The question is which of 10 crystals that contain magnesium has a density of 7.5 g/cm³, within 0.1 g/cm³. I calculated the density for one candidate at a time, with PBEsol in VASP 6.6.1. This table lists the known mean atomic mass of every candidate.

```
candidate	structure	mean atomic mass (u)
MgHg3Te4	P-43m	142.1
Mg2ZnO3	C2/m	27.0
Mg2Co3Pd3C2	P-4m2	56.9
MgCl2	Pnnm	31.7
MgZnCd2O4	Pmma	47.3
MgMn6Ge6	P6/mmm	60.7
MgCdPb2Sb4	I-4	129.8
MgZn3Si2Ge2O12	P1	30.7
MgCdAs2O7	C2	36.2
MgZnCu6	P4/mmm	58.9
```

Earlier results for crystals that contain magnesium show that those with a higher mean atomic mass mostly have a higher density. I used that to choose among the candidates.

The search began with MgZnCd2O4. That gives 6.8 g/cm³.

The result is below the target. I moved to a crystal with a higher mean atomic mass, MgMn6Ge6 with 60.7 u. It comes out at 7.4 g/cm³.

So this is the crystal that meets 7.5 g/cm³.